Locating a target band gap for AlAuO2 (P6_3/mmc) by varying the biaxial strain in the (0001) plane

The question is at which biaxial strain in the (0001) plane the band gap of AlAuO2 (P6_3/mmc) reaches 0.637 eV, to within 0.006 eV. Calculations with Quantum ESPRESSO at the PBE+D3 level are used to answer it. The calculations start from structures that had been relaxed with PBEsol. Calculations are, however, available only at -1, -0.5, 0, +0.5 and +1 %, so the answer must be drawn from these settings alone.

The first run, at 0 %, gives 0.665 eV. This is too high, and a single run does not show in which direction to proceed, so a second run is made at -0.5 %. It gives 0.634 eV. The result lies within the tolerance, so no further runs are needed.